How the mean nearest-neighbour distance of Ga3AlAs4 (P3m1) depends on strain along [0001] under uniaxial stress: status of the search

The question for Ga3AlAs4 (P3m1) is at which strain along [0001] under uniaxial stress its mean nearest-neighbour distance reaches 2.482 Å, within 0.001 Å. I am answering it with GFN1-xTB calculations in tblite. My runs are restricted to 0, +1.2, +2.4 and +3.6 %.

My first calculation was at 0 %. The result is 2.467 Å. The value so far was too low. Since stretching a crystal usually moves its atoms apart, I moved to +1.2 %, on the side this points to, and obtained 2.474 Å.

Fitting a line to the last two runs puts the target at about +2.6 %, so I went to +2.4 % as the nearest setting. It gives 2.478 Å. From a straight line through the two most recent points, the target should be near +3.6 %. Running at +3.6 %, the closest available setting, gives 2.482 Å. With 2.482 Å at +3.6 %, the target of 2.482 Å is met. In all I made four runs.